I search for the share of Al replaced by Zn that brings the lattice parameter a of Ti2Al3Cu (Cm) to 9.1054 Å ± 0.0050 Å, calculating with PBE in VASP 6.6.1. I can run calculations only at the following settings: 0, 5.56, 8.33 and 16.67 %.

Run one, at 16.67 %: 9.0151 Å. My first run used the setting at one end of the range, and its result came out too low. That leaves only settings on one side, so I ran 5.56 % next, which gives 9.0677 Å.

Right direction, but too short a step. I continue to 0 % and get 9.1077 Å. That is within the tolerance, so the search ends here.